This problem asks for the biaxial strain in the (0001) plane that brings the minimum direct gap of GaAlN2 (P3m1) to 2.731 eV, within 0.030 eV. Each run is a PBE+D3(BJ) calculation in ABINIT. The crystal structures had been relaxed with PBEsol before these calculations. Only the settings 0, +1.5, +3 and +4.5 % are available for the runs.

The initial calculation at 0 % yields 2.825 eV. The first run, at the extreme setting, gave a value that was too high, which leaves only one direction open. The run at +1.5 % comes next and yields 2.727 eV. The result agrees with the target of 2.731 eV within the tolerance, so the search is complete after two runs.